Finding the biaxial strain in the (10-10) plane that gives YRu3Si2 (P6/mmm) the wanted density

Here the target is a density of 7.935 g/cm³ for YRu3Si2 (P6/mmm), within 0.020 g/cm³, and the quantity we vary is the biaxial strain in the (10-10) plane. Calculations are done with PET-MAD-S 1.6 in UPET 0.3.1. Keep in mind that calculations are available only at -3, -1.5, 0, +1.5 and +3 %, so the answer has to be one of these settings.

A first run at 0 % gives 7.824 g/cm³. So far the result is too low. Recall that stretching a crystal usually lowers its density. Following that, we try -3 % next and obtain 8.036 g/cm³. A linear estimate from the last two points puts the target near -1.6 %. We take the closest setting, -1.5 %, and obtain 7.947 g/cm³. This meets the target of 7.935 g/cm³ within the tolerance, so no further runs are needed.